We look for the biaxial strain in the (001) plane at which Zn4SiGeSn2N8 (P1) has a volume per atom of 12.320 Å³. A deviation of up to 0.020 Å³ is accepted. The calculations use PBE in VASP. Runs can be carried out at -3, -2, -1 and 0 % and at no other settings.

A first calculation at 0 % yields 12.477 Å³. At this point the value is too high. The relevant fact is that stretching a crystal usually gives it more volume. This points to -2 % as the next setting. The run gives 12.173 Å³. A straight line through the two latest runs suggests about -1.0 %. The run is made at -1 %, the closest available setting. It gives 12.321 Å³. The result lies within the tolerance. The search took three runs in total.

All runs from this section appear in the table below. They are given in the order in which they were made.

```
strain (%)  volume per atom (Å³)
0                         12.477
-2                        12.173
-1                        12.321
```